The aim was a density of 6.434 g/cm³ for BaO (NiAs type), within 0.010 g/cm³, by varying the biaxial strain in the (10-10) plane. Calculations used PBEsol in GPAW 26.7.0. Only -3, -2, -1 and 0 % are available as settings for the runs.

Starting at 0 %, we obtain 6.295 g/cm³. The current result is too low. Because stretching a crystal usually lowers its density, the search moved to -1 %, which gave 6.366 g/cm³.

A straight line through the last two runs points to about -2.0 %. The run at -2 %, the nearest setting, gives 6.437 g/cm³. The search stops here, since the result matches 6.434 g/cm³ within the tolerance.